Here we search for the strain along [010] under uniaxial stress that gives Mg2Zn3CdO6 (Cm) a mean nearest-neighbour distance of 2.0001 Å, within 0.0006 Å, using SevenNet-0+D3(BJ) in SevenNet 0.13.0. Keep in mind that runs can be done at -3, -1.5, 0, +1.5 and +3 % and nowhere in between.

We start at -1.5 % and get 1.9939 Å. So far the result is too low. We know that stretching a crystal usually moves its atoms apart, so we move to +1.5 % and get 1.9997 Å. This is within the tolerance, so the search stops here.